Finding the pressure that gives GeSn5C4 (R3m) a chosen lattice parameter c

The question here is at which pressure the lattice parameter c of GeSn5C4 (R3m) reaches 46.27 Å, within 0.09 Å. I answered it with PBEsol calculations in VASP. Runs are possible only at the following settings: 0, 2.5, 5 and 10 GPa.

The first calculation is at 10 GPa. The result is 46.08 Å. So far the result is too low. Since pressure usually shortens the lattice parameters, the next setting should be 2.5 GPa. The run with 2.5 GPa gives 46.82 Å. The target is bracketed by the runs at 2.5 GPa and 10 GPa. A run in between, at 5 GPa, gives 46.55 Å. Between 5 GPa and 10 GPa there is no further setting. The target of 46.27 Å lies between their two results. Still, both are outside the tolerance. Of the two, 10 GPa comes closest with 46.08 Å. A linear estimate gives about 8.0 GPa for the target.